# Finding the share of As replaced by P that gives GaAs (zinc blende) a chosen shear modulus

For GaAs (zinc blende), the shear modulus should reach 42.7 GPa, within 0.5 GPa. The task is to find the share of As replaced by P at which this happens. Each run is a PBEsol calculation in VASP 6.6.1. We were limited to runs at 0, 25, 50, 75 and 100 %.

The first calculation is at 50 %. The result is 48.1 GPa. This value is too high. One run does not show which way to go. So a second run is made at 75 %. It gives 50.6 GPa.

The result got worse after the last step. So I went the other way, to 25 %. There the result is 45.6 GPa. The last step was in the right direction. More of the same change is needed. The run at 0 % gives 43.0 GPa. This value is close enough to 42.7 GPa. No further runs are needed.

The next table summarizes the runs. Each row is one run, in the order it was made.

```
share replaced (%)	shear modulus (GPa)
50	48.1
75	50.6
25	45.6
0	43.0
```